We search 10 crystals of space group P-4m2 for one with an elastic constant C12 of 36.90 GPa, within 0.70 GPa. Each candidate is calculated in turn with PET-OMAD-S+D3(BJ) in UPET. From earlier calculations, the candidates have the following formation energies.

```
candidate    formation energy (eV/atom)
Cd6SeS5                           −0.63
Mg2SeS                            −1.33
Be2TeS                            −0.64
Ga2SbAs                           −0.15
Zn6SeS5                           −0.82
AlGa2In3As6                       −0.20
GaAlP2                            −0.44
Al2SbAs                           −0.17
KMgScN2                           −0.95
In2SbAs                           −0.04
```

Earlier work on crystals of space group P-4m2 shows that their elastic constants C12 mostly fall as their formation energies grow, so the formation energy of a candidate is a fair guide to its elastic constant C12. We start with Be2TeS, which gives 22.13 GPa. Since the value is too low, we move to Mg2SeS, which has a lower formation energy (−1.33 eV/atom). The result is 36.62 GPa. This crystal is the one we were looking for.